Target: a Grüneisen parameter of 1.707 within 0.010 for TaB2 (P6/mmm). Variable: share of Ta replaced by Nb. Calculations: PBEsol, VASP 6.6.1. The admissible settings are 0, 33.3, 66.7 and 100 %, and no others.

At 66.7 %, the first run gives 1.762. The value is too high. One run does not give the direction, so a second run follows at 33.3 %: 1.830. By a straight line through the last two points, the target lies at about 94 %. Next run at 100 %, the nearest possible setting, gives 1.706. This is within the tolerance, and the search ends.